Task: pick out, from 12 crystals that contain lead, one with a minimum direct gap of 1.8 eV (within 0.1 eV). The minimum direct gap comes from rVV10 runs in the unnamed code, one crystal per run. We start from known values. Earlier calculations give the formation energy listed here for each candidate.

| candidate | formation energy (eV/atom) |
|---|---|
| PbAs2Te2Se2 (R-3m) | -0.185 |
| ZnPbTe2 (P3m1) | -0.256 |
| ZnPbS2 (P6_3mc) | -0.681 |
| SnPbO2 (Pmm2) | -1.347 |
| PbAs2Te2O2 (R-3m) | -0.445 |
| LuPbAsI2 (P-6m2) | -0.596 |
| Ge2SnPbSe4 (Pm) | -0.369 |
| ScPbPBr2 (P-6m2) | -0.788 |
| PbH22C16Br6N2F2 (P-1) | -0.356 |
| ScPbAsI2 (P-6m2) | -0.634 |
| ScPbPI2 (P-6m2) | -0.680 |
| PbO (P6_3mc) | -1.184 |

We use a rule from earlier results for crystals that contain lead. A higher formation energy usually comes with a smaller minimum direct gap. This guides the choice. Start with PbAs2Te2O2. The calculated minimum direct gap is 0.5 eV. The value falls short. We choose SnPbO2 next, since its formation energy, -1.347 eV/atom, is lower. It gives 1.8 eV. That matches 1.8 eV. The search ends after two runs.